**Adjusting pressure to bring WMo3Se2S6 (Imm2) to a target mean nearest-neighbour distance**

I want the pressure at which WMo3Se2S6 (Imm2) has a mean nearest-neighbour distance of 2.417 Å, to within 0.001 Å. The runs are PET-MAD-S 1.6+D3(BJ) calculations in UPET. My calculations are restricted to 0, 0.5, 1 and 2 GPa, so the answer has to come from those runs.

I start at 0 GPa, which gives 2.421 Å.

The last result is too high, and pressure usually brings the atoms closer together. I therefore chose 1 GPa as the next setting. Result: 2.417 Å.

This is close enough to 2.417 Å, and the search ends.